ZnS (zinc blende): solving for the biaxial strain in the (001) plane at a given mean nearest-neighbour distance

Find the biaxial strain in the (001) plane for which the mean nearest-neighbour distance of ZnS (zinc blende) is 2.299 Å, to within 0.001 Å. The mean nearest-neighbour distance comes from LDA calculations in CP2K 2026.2. The available settings are -1.2, 0, +1.2 and +2.4 %. There are no runs at any other setting.

The first run is at +2.4 % and gives 2.314 Å. Current value: too high. The physics says that stretching a crystal usually moves its atoms apart, so the next setting is 0 %, and it yields 2.299 Å. That is close enough to 2.299 Å, within the tolerance, so the search ends after two runs.